Screening crystals of space group Immm that contain nitrogen for a given density of states near the Fermi level

This section asks which of 12 crystals of space group Immm that contain nitrogen reaches a density of states near the Fermi level of 0.34 states/eV per atom, to within 0.01 states/eV per atom. Candidates are calculated one by one with PBEsol in VASP. The volume per atom of each candidate is known from earlier calculations. The following table lists these values.

| candidate | volume per atom (Å³) |
|---|---|
| TiNb4N5 | 10.3 |
| Hf4NbN5 | 11.2 |
| Zr4HfN5 | 11.7 |
| Gd2TiN3 | 12.8 |
| Ti4VN5 | 9.1 |
| Ti3Mo2N5 | 9.5 |
| Hf2Nb3CN4 | 11.0 |
| ZrTi2N3 | 10.2 |
| Ti4NbN5 | 9.6 |
| Ti2WN3 | 9.5 |
| Ti4TaN5 | 9.6 |
| Zr2Hf3N5 | 11.5 |

Earlier results for crystals of space group Immm that contain nitrogen show that those with a larger volume per atom mostly have a lower density of states near the Fermi level. This guides the choice of candidates. Zr2Hf3N5 is calculated first. The result is 0.29 states/eV per atom. Since the result is too low, TiNb4N5 is chosen next for its smaller volume per atom of 10.3 Å³. It yields 0.36 states/eV per atom. Since the result lies above the target, a crystal with a larger volume per atom is taken next: Hf2Nb3CN4, at 11.0 Å³, which gives 0.39 states/eV per atom. The result for Hf2Nb3CN4 moved away from the target, against the rule of thumb. The volume per atom is therefore not all that counts. Since the result is too high, Hf4NbN5 is chosen next for its larger volume per atom of 11.2 Å³. It yields 0.34 states/eV per atom. The result meets the target of 0.34 states/eV per atom within the tolerance. This crystal is the one sought, and the search ends after four runs.